At which strain along [001] under uniaxial stress does the volume per atom of IrO2 (rutile) come to 10.93 Å³, to within 0.01 Å³? Calculations with PET-OMat-S in UPET are used to find out. Permitted settings for the runs: -4.5, -3, -1.5 and 0 %.

At 0 %, the calculated value is 10.97 Å³.

So far the value is too high. It is known that stretching a crystal usually gives it more volume. The next setting is therefore -1.5 %, which gives 10.93 Å³. This is within the tolerance, and the search ends.